Using PET-OMat-S+D3(BJ) in UPET, we went through 13 crystals that contain indium one candidate at a time, looking for one with a formation energy of −0.362 eV/atom, within 0.040 eV/atom.

The following table collects the mean nearest-neighbour distance for each candidate, as obtained in earlier calculations.

| candidate | structure | mean nearest-neighbour distance (Å) |
|---|---|---|
| Sc6AlInN8 | Pm | 2.19 |
| AlGa2InSe4 | P3m1 | 2.52 |
| YInN2 | P-4m2 | 2.21 |
| ScAlInN3 | Imm2 | 2.12 |
| GaIn5Te3Se3 | Cm | 2.65 |
| Ga5InAs6 | P3m1 | 2.48 |
| Ga5InTe6 | Cm | 2.59 |
| Al3In3Bi3AsP2 | Cm | 2.52 |
| Ga5InP6 | P3m1 | 2.38 |
| In2SeS | Pnma | 2.57 |
| GaInSb2 | Pmc2_1 | 2.70 |
| InSb3Te3Se3 | Pm | 2.87 |
| InBi2SbTe6 | Cm | 3.02 |

Among crystals that contain indium, a larger mean nearest-neighbour distance has mostly gone together with a higher formation energy in earlier results. This trend guides which candidate we try next.

The first candidate is ScAlInN3, with a formation energy of −1.006 eV/atom. This is too low, so we turn to a crystal with a larger mean nearest-neighbour distance: Ga5InAs6, whose mean nearest-neighbour distance is 2.48 Å. It gives −0.249 eV/atom. Following a straight line through the previous two results, the target lies at a mean nearest-neighbour distance of about 2.43 Å. We therefore take Ga5InP6, whose mean nearest-neighbour distance of 2.38 Å is closest among the rest, and obtain −0.342 eV/atom. This is within the tolerance of the target value, so this crystal is the one we were looking for, found after three runs.